Selecting among crystals that contain tin by longitudinal speed of sound

To find which of 15 crystals that contain tin has a longitudinal speed of sound of 6.6 km/s within 0.1 km/s, candidates are calculated singly with PET-OMAD-S in UPET.

The mean atomic mass is already known for each candidate:

```
candidate           structure  mean atomic mass (u)
Ag2PdSn                  Pmmn                   110
GeSn2Te2Se2              C2/m                   103
Si4Ge3SnC2                 Cm                    47
AuPdSn8                  C222                   125
Si3GeSn2                 Imm2                    66
SiSn                     Imm2                    73
CuAg11Sn4                Fmm2                   108
Si7Sn                   P-4m2                    39
Ta12Si2GeSn              Fm-3                   151
SnSO                    P2_13                    56
Sc6InSnB2               Fm-3m                    52
Na2AuSn                 F-43m                    90
GeSn3Se2S6               C2/m                    65
BaSnO3       cubic perovskite                    61
CdSnSb2                 I-42d                   119
```

Earlier data on crystals that contain tin show that the longitudinal speed of sound is mostly lower where the mean atomic mass is higher. This holds for crystals that contain tin and directs the search.

A first calculation for GeSn3Se2S6 yields 4.0 km/s.

The target lies above this value, so Si4Ge3SnC2, at a lower mean atomic mass of 47 u, is calculated next: 6.4 km/s.

This is too low, so a crystal with a lower mean atomic mass is next: Si7Sn, at 39 u. It gives 6.6 km/s.

This is the crystal that was looked for, and the search ends.